In3Cu3Ag4 (Amm2): finding the pressure that gives the wanted lattice parameter c

Using PBEsol in VASP, I searched for the pressure at which In3Cu3Ag4 (Amm2) has a lattice parameter c of 23.31 Å, to within 0.10 Å. The available runs cover 0, 5, 10 and 20 GPa and nothing in between.

The first run, at 0 GPa, gives 26.00 Å. At this point the value was too high, and it is known that pressure usually shortens the lattice parameters. Following that, I tried 10 GPa, which gave 23.89 Å. The value moved toward the target but not enough, so I try 20 GPa, further along. It gives 23.31 Å. This lies close enough to the target of 23.31 Å, and I stopped after three runs.